The task is to find which of 12 crystals that contain gallium has a volume per atom of 20.724 Å³, within 0.600 Å³. For this, the volume per atom of one candidate after another is calculated with PET-OMat-S, using UPET. Before the search is started, the mean atomic mass is known for every candidate, as shown below.

| candidate | structure | mean atomic mass (u) |
|---|---|---|
| Mn3Ga2InNi6 | P-3m1 | 64.27 |
| AlGa3P4 | P-43m | 45.01 |
| GaInCo2Cu2 | P-6m2 | 71.58 |
| Al3GaSbAs3 | Imm2 | 62.15 |
| AlGa2Sb3 | I-4m2 | 88.62 |
| GaAuTeS | Pm | 106.59 |
| V3Ga3N8 | P-6 | 33.86 |
| Rb2KGaF6 | Fm-3m | 39.37 |
| GaAuSe2 | P3m1 | 106.16 |
| Al3GaB2As4P2 | Cm | 44.49 |
| Ga7As3P4 | R3m | 59.77 |
| GaSbAsP | Pmm2 | 74.34 |

In earlier results for crystals that contain gallium, crystals with a higher mean atomic mass mostly showed a larger volume per atom. Candidates are therefore picked with this trend in mind. The calculation is first made for Rb2KGaF6, giving 18.056 Å³. The value is too low. The next candidate is therefore AlGa3P4, whose mean atomic mass of 45.01 u is higher, and 20.872 Å³ is found for it. The target, 20.724 Å³, is met within the tolerance, so the search ends with this crystal after two runs.